The question addressed here is at which biaxial strain in the (10-10) plane the in-plane stress of LuCuSn (P6_3mc) comes to -1.5 GPa, allowing a deviation of 0.3 GPa. Calculations with vdW-DF-C09, run in SIESTA 5.4.2, are used to answer it. Runs can be carried out at -1.6, -0.8, +0.8 and +1.6 % and at no other settings.

A first calculation at +0.8 % returns 1.3 GPa. The value so far was too high, and since more stretching needs more tensile stress, the search moved to -1.6 %, which gave -3.0 GPa. According to a linear estimate based on the last two runs, the target is reached at about -0.76 %. The nearest available setting is -0.8 %, where the result is -1.5 GPa. With this the search was complete, since the result is within the tolerance.